Finding the biaxial strain in the (001) plane that gives TiO2 (P4_2/mnm) a chosen density

Our task is to find the biaxial strain in the (001) plane for which the density of TiO2 (P4_2/mnm) comes to 4.358 g/cm³, allowing a deviation of 0.009 g/cm³. The calculations are done with PBEsol in VASP. Runs were not possible at arbitrary settings. We could use -1.5, -0.75, 0, +0.75 and +1.5 % and no others.

The first run, at 0 %, gives 4.271 g/cm³. The result so far is too low. Since stretching a crystal usually lowers its density, the next setting should lie on the side that corrects this, so we ran -0.75 %, which gave 4.314 g/cm³. From a linear estimate based on the last two runs, about -1.52 % should reach the target. The closest setting available is -1.5 %, giving 4.356 g/cm³. The value is within the tolerance, which completes the search after three runs.